Using GPAW 26.7.0 with r2SCAN, we calculate the band gap of 12 crystals of space group R-3m that contain sulfur one at a time, until one reaches 0.9 eV within 0.1 eV.

Known values of the formation energy, taken from earlier calculations, are given for all candidates in the table.

```
candidate  formation energy (eV/atom)
ZrTiS4                        -1.3086
KInS2                         -1.1546
Ni3Pb2S2                      -0.3885
KCrS2                         -1.2875
CsLuS2                        -2.1138
Rh3Pb2S2                      -0.4753
Ag4TeS                        -0.0456
KLuS2                         -2.1682
TiSn3S8                       -0.7230
MgCdS2                        -1.2015
Pb2SeS                        -0.6763
MoSn3S8                       -0.4851
```

For crystals of space group R-3m that contain sulfur, earlier results mostly pair a higher formation energy with a smaller band gap. Candidates are picked with this in mind.

The first candidate is MgCdS2, with a band gap of 2.0 eV. With the result too high, we turn to MoSn3S8, which has a higher formation energy (-0.4851 eV/atom). Result: 0.0 eV. A straight line through the last two results puts the target at a formation energy of about -0.8075 eV/atom. Of the candidates left, TiSn3S8 comes nearest with -0.7230 eV/atom, and it gives 0.9 eV. The search is therefore over: this crystal meets 0.9 eV.